### The pressure at which HfTiMo2 (P2/m) reaches a chosen volume per atom

At which pressure does the volume per atom of HfTiMo2 (P2/m) reach 16.66 Å³, within 0.03 Å³? To answer this I ran calculations with PBE in CP2K 2026.2. The calculations can only be carried out at 0, 1.5, 3, 4.5 and 6 GPa, so the answer is limited to these settings.

The first run, at 1.5 GPa, gave 17.08 Å³.

It is known that pressure lowers the volume per atom. As the value was too high, the next run used 4.5 GPa, and the result was 16.79 Å³.

A linear estimate based on the last two runs gives about 5.8 GPa, so I took the nearest available setting, 6 GPa. It gave 16.65 Å³.

With this result the target is met within the tolerance, after three runs.